# Finding the thickness of a hydrogen-capped film with (0001) faces that sets the minimum direct gap of C (P6_3/mmc)

The target is a minimum direct gap of 3.37 eV for C (P6_3/mmc), with a tolerance of 0.02 eV. The thickness of a hydrogen-capped film with (0001) faces is varied, and each setting is calculated with HSE06@PBE in GPAW. These calculations start from structures relaxed with a different method, PBEsol. Only the values 6.2, 8.3, 10.4 and 12.5 Å can be sampled in the calculations.

The search begins at 10.4 Å, which gives 3.12 eV.
This is too low. One run does not show which way to go, so a second run is made at 8.3 Å. It gives 3.25 eV.
The value moved toward the target but did not reach it. The next run goes further, to 6.2 Å. It gives 3.37 eV.
The value is within the tolerance. No further runs are needed. The search took three runs.

The table below lists all runs in the order in which they were made.

| thickness (Å) | minimum direct gap (eV) |
|---|---|
| 10.4 | 3.12 |
| 8.3 | 3.25 |
| 6.2 | 3.37 |